Using MACE-MPA-0+D3(BJ) in MACE, I searched for the biaxial strain in its plane at which WMoS4 (single layer) has a mean nearest-neighbour distance of 2.4095 Å, to within 0.0004 Å. The available runs cover -0.5, 0, +0.5 and +1 % and nothing in between.

I start at -0.5 % and get 2.4037 Å. With the value too low, I used what is known from physics: stretching a crystal usually moves its atoms apart. That pointed me to +0.5 %, and the run gave 2.4094 Å. This lies close enough to the target of 2.4095 Å, and I stopped after two runs.